The share of S replaced by Te at which Li3NbS4 (P-43m) has a maximum zone-centre vibration frequency of 462.4 cm⁻¹ (tolerance 3.0 cm⁻¹) is determined from a series of PBEsol calculations with GPAW. Calculations are available only at 25, 50, 75 and 100 %.

Run 1: 25 %, result 476.4 cm⁻¹. The value from the first run, taken at the outermost setting, was too high. This left one side of the range open, and 75 % was tried next, with the result 455.9 cm⁻¹. A straight line through the last two results puts the target near 59 %. At 50 %, the nearest setting available, the value is 468.7 cm⁻¹. The target 462.4 cm⁻¹ lies between the results for 50 % and 75 %, which are adjacent settings. Neither is within the tolerance. Of the two, 50 % is closer (468.7 cm⁻¹). A straight line between them gives about 62 % for the target.